Finding the biaxial strain in the (111) plane that gives Cr2CoO4 (spinel) a set volume per atom

At which biaxial strain in the (111) plane would the volume per atom of Cr2CoO4 (spinel) come to 10.234 Å³, within 0.010 Å³? We answered this with PBE runs in VASP 6.6.1. Only the settings -2.25, -1.5, -0.75 and 0 % were accessible to the calculations.

The search began at 0 %, with a result of 10.510 Å³. −1.5 % came next and gave 10.327 Å³. It was chosen because the value had been too high and stretching a crystal usually gives it more volume. Following a straight line through the previous two runs to about −2.26 %, we ran at the nearest setting, −2.25 %, and obtained 10.236 Å³. This met the target of 10.234 Å³ within the tolerance after three runs in total.